# Choice of strain along [001] under uniaxial stress for a target volume per atom of CaSiO3 (cubic perovskite)

Target: a volume per atom of 8.95 Å³ for CaSiO3 (cubic perovskite), within 0.01 Å³. The strain along [001] under uniaxial stress is varied, and each run is calculated with HSE06 in VASP. Calculations are available only at -4.5, -3, -1.5 and 0 %.

Starting at 0 %, the result is 9.10 Å³.
As the value is too high and stretching a crystal usually gives it more volume, the next run uses -3 %. The result is 9.00 Å³.
The last two runs, joined by a straight line, point to about -4.5 %. The nearest setting, -4.5 %, gives 8.95 Å³.
This lies within the tolerance, and the search is complete.

The table lists every run above in the order carried out.

```
strain (%)	volume per atom (Å³)
0	9.10
-3	9.00
-4.5	8.95
```